# A search for electron affinity among films with (110) faces

Target: an electron affinity of 4.53 eV, within 0.10 eV. Candidates: 11 films with (110) faces. Method: r2SCAN+D3(BJ) in VASP 6.6.1, one calculation per candidate. The geometries come from an earlier relaxation with PBE. Earlier calculations already give the band gap of each candidate:

```json
[
  {"candidate": "ZnO(110)", "crystal structure": "rock salt", "film": "10.7 Å", "band gap (eV)": 0.28},
  {"candidate": "In2SbAs(110)", "crystal structure": "–", "film": "9 Å, As at the surface", "band gap (eV)": 0.79},
  {"candidate": "InSb(110)", "crystal structure": "–", "film": "9 Å, Sb at the surface", "band gap (eV)": 0.95},
  {"candidate": "AlCuS2(110)", "crystal structure": "I-42d", "film": "5.7 Å", "band gap (eV)": 1.32},
  {"candidate": "BAs(110)", "crystal structure": "zinc blende", "film": "20.4 Å", "band gap (eV)": 0.55},
  {"candidate": "InAs(110)", "crystal structure": "–", "film": "9 Å, As at the surface", "band gap (eV)": 1.07},
  {"candidate": "Tl2AsP(110)", "crystal structure": "–", "film": "9 Å, P at the surface", "band gap (eV)": 0.46},
  {"candidate": "GeSe2(110)", "crystal structure": "I-42d", "film": "12.9 Å", "band gap (eV)": 1.71},
  {"candidate": "Ba2S3(110)", "crystal structure": "I4_1md", "film": "8.6 Å", "band gap (eV)": 2.49},
  {"candidate": "TlAs(110)", "crystal structure": "–", "film": "9 Å, As at the surface", "band gap (eV)": 0.39},
  {"candidate": "Li2Te(110)", "crystal structure": "antifluorite", "film": "11.5 Å", "band gap (eV)": 3.09}
]
```

Previous results for films with (110) faces point to a simple pattern. Where the band gap is larger, the electron affinity is mostly smaller, and the search follows that.

The first candidate is InAs(110), with an electron affinity of 4.09 eV. The result is below the target. Moving to a smaller band gap, we try In2SbAs(110) (0.79 eV), which gives 4.16 eV. That is too low, so a crystal with a smaller band gap is next: TlAs(110), whose band gap is 0.39 eV. It gives 4.49 eV. This crystal fits the target, and the search ends here.